For Mg4SiSnO8 (F-43m), the task is to tune the share of Mg replaced by Zn until the static permittivity is 13.0, within 0.2. Each setting is calculated with r2SCAN+D3(BJ)-ATM in the unnamed code. The available settings are 0, 25, 50, 75 and 100 %, and any answer must come from this list.

A first run at 0 % yields 9.0. The first run already used the setting at the end of the range, and its value came out too low. Only settings on one side remain, so the next run used 50 %, which gave 11.7. Taking a straight line through the last two runs, we expect the target near 74 %. The run at 75 %, the nearest setting available, gives 12.9. This result is inside the tolerance, so the search is complete.